One candidate at a time, the density of 13 crystals that contain carbon is calculated with PBE in VASP 6.6.1 until one comes to 12.78 g/cm³ within 0.40 g/cm³.

Listed below is the mean atomic mass of each candidate, known beforehand.

| candidate | mean atomic mass (u) |
|---|---|
| Cd3SeC (Pmmm) | 86 |
| Ta2CN (P-6m2) | 97 |
| Si3Ge2C5 (P3m1) | 29 |
| Hf3TaC4 (R-3m) | 96 |
| NbCrSiC (P4/mmm) | 46 |
| Zr2WC3 (I4/mmm) | 67 |
| TaMo2CN2 (Amm2) | 69 |
| Lu3C2I (P-3m1) | 113 |
| SiCO4 (P321) | 17 |
| ZrMoCS (P-6m2) | 58 |
| TaGaGeC (P3m1) | 84 |
| ZrSi2C3 (P6_3mc) | 31 |
| GeSn4C3 (Amm2) | 73 |

For crystals that contain carbon, earlier data link a higher mean atomic mass to a higher density in most cases, and this steers the selection.

1. Candidate one is Zr2WC3: 9.24 g/cm³.
2. The result falls short, so a higher mean atomic mass is tried: Ta2CN, at 97 u, gives 14.31 g/cm³.
3. The straight line through the two latest results meets the target at a mean atomic mass near 88 u. The next candidate, Cd3SeC (86 u), returns 6.46 g/cm³.
4. A straight line through the last two results puts the target at a mean atomic mass of about 95 u. Of those left, Hf3TaC4 comes nearest (96 u) and gives 13.04 g/cm³.

That matches the target of 12.78 g/cm³ within the tolerance, so this is the crystal looked for, found after four runs.